**Identification of a crystal with a specified ionisation energy among films that contain magnesium**

Among 12 films that contain magnesium, one with an ionisation energy of 5.828 eV, within 0.100 eV, is sought. The ionisation energy is calculated for one candidate at a time at the PBE level with GPAW. The band gap of each candidate, as known from earlier calculations, is listed in the following table.

| candidate | crystal structure | film | band gap (eV) |
|---|---|---|---|
| MgZnCd2Te4(010) | Cm | 6.9 Å | 1.705 |
| LiMgP(10-10) | P-62m | 22.7 Å | 0.367 |
| MgGeO3(100) | C2/m | 11.6 Å | 1.575 |
| MgZn2CdO4(010) | Cm | 6.8 Å | 1.417 |
| MgZn2CdS4(11-20) | P3m1 | 6.0 Å | 2.480 |
| MgO(001) | rock salt | 17.0 Å | 3.644 |
| Li2MgGe2Sn(11-20) | R3m | 4.5 Å | 0.374 |
| Mg2Ge(111) | antifluorite | 3.7 Å | 0.615 |
| MgZnF4(100) | – | 13 Å, F at the surface | 4.338 |
| CaMg2Bi2(11-20) | P-3m1 | 4.8 Å | 1.271 |
| Mg2CdO3(010) | Immm | 9.0 Å | 1.761 |
| MgCd3Te2Se2(11-20) | P3m1 | 4.5 Å | 2.332 |

The choice of candidates is guided by earlier results for films that contain magnesium, in which those with a larger band gap mostly show a higher ionisation energy. Calculation of the first candidate, MgZn2CdS4(11-20), gives 6.125 eV. The result lies above the target, and the next candidate is therefore MgCd3Te2Se2(11-20), whose band gap is smaller at 2.332 eV. A value of 5.786 eV is obtained. This result is within the tolerance, so this crystal was identified as the one sought.